Question: which of these 16 crystals that contain cobalt reaches a density of 4.420 g/cm³, within 0.200 g/cm³? We answer it with PET-MAD-S 1.6 in UPET 0.3.1, one candidate per run. The mean atomic mass of each candidate is already known. It is listed below.

```
candidate           mean atomic mass (u)
CoPtRuSi6 (P3m1)                    58.2
KIn9Co2 (P6/mmm)                    99.2
CoPd3Si4 (Pm)                       61.3
Al5Co2 (P6_3/mmc)                   36.1
CoSn (P6/mmm)                       88.8
Al4Co3Ru (Im-3m)                    48.2
CoCuSeO (R3m)                       54.4
Co2PdPbO4 (P2/m)                    61.9
ZrCo6Ge6 (P6/mmm)                   67.7
HfCo2Si2 (I4/mmm)                   70.5
Al3CoNiCu (Amm2)                    43.7
TiVCo2Si2 (Pmn2_1)                  45.5
CoNiSi2 (P2_1)                      43.4
Co3S4 (Fd-3m)                       43.6
Co2Ni2As3P (Pmm2)                   61.4
Co2NiSiGe (P3m1)                    55.5
```

For crystals that contain cobalt, earlier results show that a higher mean atomic mass mostly goes with a higher density. We use this to pick the next candidate.

For CoPtRuSi6, the first candidate, the density is 6.688 g/cm³. The result is too high. Next comes a crystal with a lower mean atomic mass. We take Al5Co2 (36.1 u) and get 4.444 g/cm³. So this crystal is the one we wanted. We stop.